Target density of states near the Fermi level among crystals of space group P6_3/mmc

The aim is to find, among 9 crystals of space group P6_3/mmc, one with a density of states near the Fermi level of 0.5 states/eV per atom (tolerance 0.1 states/eV per atom). Candidates are calculated one by one using optB88-vdW in CP2K. The crystal structures had been relaxed beforehand with PBEsol, not with the method used for these calculations. Known values of mean atomic mass for all candidates:

```json
[
  {"candidate": "AgAu2", "mean atomic mass (u)": 167.27},
  {"candidate": "RuMoN2", "mean atomic mass (u)": 56.26},
  {"candidate": "Au2Si", "mean atomic mass (u)": 140.67},
  {"candidate": "InAu2", "mean atomic mass (u)": 169.59},
  {"candidate": "GaRu3", "mean atomic mass (u)": 93.23},
  {"candidate": "In", "mean atomic mass (u)": 114.82},
  {"candidate": "Ru3Re", "mean atomic mass (u)": 122.35},
  {"candidate": "Au2Pt", "mean atomic mass (u)": 196.34},
  {"candidate": "Au2Ge", "mean atomic mass (u)": 155.52}
]
```

Among crystals of space group P6_3/mmc, a higher mean atomic mass has mostly gone with a lower density of states near the Fermi level in earlier results. The search used this as a guide.

First candidate: RuMoN2, 0.7 states/eV per atom.

As the result exceeds the target, the next candidate has a higher mean atomic mass. In (114.82 u) yields 0.4 states/eV per atom.

That matches 0.5 states/eV per atom closely enough, so the search stops after two runs.